The aim is to determine at which strain along [1-100] under uniaxial stress the transverse strain of VPt3Se8 (P-3m1) reaches −0.58 %, within 0.07 %. This is addressed with calculations at the PBE+D3(BJ) level in GPAW 26.7.0. Calculations are available only at -2, -1, +1 and +2 %.

At −2 %, the starting point, the calculation gives 0.76 %.

The value obtained so far is too high. Since a crystal that is stretched in one direction usually shrinks across it, the next setting is +1 %, which gives −0.36 %.

A straight line through the last two runs reaches the target at about +1.6 %. The nearest available setting lies at +2 %, where the result is −0.71 %.

The target of −0.58 % lies between the results for +1 % and +2 %, which are neighbouring settings, but neither result is within the tolerance. The closer of the two is +2 %, with −0.71 %. Linear interpolation between the two results reaches the target at about +1.6 %.